## Determination of the share of Te replaced by I at which HfTaTe4 (P2/m) attains a specified lattice parameter c

This record addresses the following question: at which share of Te replaced by I does the lattice parameter c of HfTaTe4 (P2/m) reach 6.8165 Å, within 0.0010 Å? The answer is determined by calculations with rev-vdW-DF2 in VASP. The search is restricted to the computed settings, namely 0, 6.25, 12.5 and 25 %.

Starting at 25 %, the value obtained is 6.8511 Å.

A value that is too high at the outermost setting leaves only one direction open. This was the outcome of the first run, and the search continued with 6.25 %, which gave 6.8139 Å.

Between 6.25 % and 25 % the result passes the target. The intermediate setting 12.5 % is therefore tried, giving 6.8171 Å.

The result is close enough to 6.8165 Å, so no further runs are needed. The search took three runs.

For reference, interpolation between the runs gives about 11.33 % for exactly 6.8165 Å.